In this search, the setting that changes is the pressure, and the goal is a lattice parameter a of 4.2463 Å for Ni3Cu3Sn2 (Pmm2), within 0.0020 Å. All runs use PET-OMat-S in UPET 0.3.1. The calculations can only be carried out at a fixed set of settings, namely 0, 2, 4 and 6 GPa.

The first run, at 2 GPa, gives 4.2785 Å.

The value so far is too high. Since pressure usually shortens the lattice parameters, the next setting to try is 6 GPa, on the side this points to. It gives 4.2469 Å. With this, the target of 4.2463 Å is met within the tolerance, and no further runs are needed.